In this example we search for a value of the share of Pb replaced by Sn. At that value, the lattice parameter c of CsPbI3 (Pnma) should be 18.155 Å, give or take 0.006 Å. We use PET-OMat-S in UPET for every run. Only the following settings can be chosen for a run: 0, 25, 50, 75 and 100 %.

First we try 100 %. We obtain 18.088 Å. A result that is too low at the outermost setting leaves only one direction open. The subsequent run therefore used 75 %, for which the value was 18.123 Å. The last two runs define a straight line. That line hits the target near 52 %. We run at 50 %, the nearest setting, and obtain 18.152 Å. The result is close enough to the target of 18.155 Å. We can stop the search now.